This search runs through 11 crystals of space group Cmmm to find a density of states near the Fermi level of 0.28 states/eV per atom, allowing 0.03 states/eV per atom. Calculations with PW91 in SIESTA are done for one crystal at a time. Prior to the calculations, each structure was relaxed using PBEsol. The mean atomic mass of each candidate is already known and is listed below.

| candidate | mean atomic mass (u) |
|---|---|
| VSnO4 | 38.9 |
| Mn2Ni5Pt | 74.8 |
| WMo | 139.9 |
| TaZn2 | 103.9 |
| NaMnH4 | 13.7 |
| Ni3Pd | 70.6 |
| WSO | 77.3 |
| WMoO4 | 57.3 |
| HfTiGe2 | 92.9 |
| NaMnCl4 | 36.6 |
| FeNi3 | 58.0 |

In earlier results for crystals of space group Cmmm, the mean atomic mass and the density of states near the Fermi level mostly rise together: a higher mean atomic mass comes with a higher density of states near the Fermi level. The search uses this.

The first candidate is Ni3Pd. Its density of states near the Fermi level comes out as 1.61 states/eV per atom.

A value above the target calls for a lower mean atomic mass. The choice is NaMnH4, whose mean atomic mass is 13.7 u, and its result is 0.20 states/eV per atom.

The result falls short of the target. The next candidate should have a higher mean atomic mass, and VSnO4, at 38.9 u, is chosen. It yields 0.20 states/eV per atom.

The value lies below the target. Next comes WMoO4, which has a higher mean atomic mass, namely 57.3 u, and gives 0.29 states/eV per atom.

This crystal is the one sought, and the search ends.